**Determination of the biaxial strain in the (0001) plane required for a target minimum direct gap in MgZnO2 (R-3m)**

The aim was to identify the biaxial strain in the (0001) plane at which MgZnO2 (R-3m) has a minimum direct gap of 2.710 eV, within 0.010 eV. To this end, PBE calculations were carried out with VASP 6.6.1. Runs can be performed only at the settings -1.5, -0.75, 0, +0.75 and +1.5 %, and no intermediate values are accessible.

A first run at -1.5 % gave 2.807 eV. The first run sat at the edge of the available settings and exceeded the target. The search therefore moved inward to -0.75 %, where the result was 2.763 eV. The target is reached at about +0.15 % according to a straight line through the last two results. At 0 %, the closest available setting, 2.716 eV was found. This is within the tolerance, and the search was therefore ended.

The runs described above are summarized below in chronological order.

| strain (%) | minimum direct gap (eV) |
|---|---|
| -1.5 | 2.807 |
| -0.75 | 2.763 |
| 0 | 2.716 |